### Searching among crystals that contain gallium for a chosen band gap

Among 14 crystals that contain gallium, a crystal with a band gap of 0.721 eV is sought, with a tolerance of 0.100 eV. Each candidate is calculated in turn, using PBE in GPAW 26.7.0. Structural relaxation preceded these calculations and was done with PBEsol.

The table below gives the known mean atomic mass for every candidate.

| candidate | mean atomic mass (u) |
|---|---|
| Al2GaN3 (P-3m1) | 27.6 |
| Ga5InP6 (R3) | 54.1 |
| GaInSb2N4 (P3m1) | 60.5 |
| AlGa2As2P (I-4m2) | 57.9 |
| ScAl3Ga4O12 (R3) | 29.8 |
| Al2GaIn2As2P3 (Pm) | 59.6 |
| GaInSe2 (I222) | 85.6 |
| AlGa2InSe6 (R3) | 75.5 |
| Ga5InSb3P3 (Cm) | 76.8 |
| ScGaN2 (I4_1/amd) | 35.7 |
| K2GaAgF6 (Fm-3m) | 37.0 |
| GaIn2Sb2As (Imm2) | 103.0 |
| AlGaCu2O4 (Pnnm) | 36.0 |
| Al6GaInAs8 (P1) | 59.1 |

Earlier results for crystals that contain gallium show that those with a higher mean atomic mass mostly have a smaller band gap. This guides the choice of candidates.

Beginning with Ga5InP6, the calculated band gap is 1.308 eV. Since the result is too high, GaInSb2N4 is chosen next for its higher mean atomic mass of 60.5 u. It yields 0.000 eV. A straight line through the last two points indicates a mean atomic mass of about 57.0 u, and AlGa2As2P, whose mean atomic mass of 57.9 u is the nearest among the rest, returns 1.392 eV. The result is above the target. The next candidate, Al2GaIn2As2P3, has a higher mean atomic mass of 59.6 u and gives 0.710 eV. This crystal is therefore the one that was sought.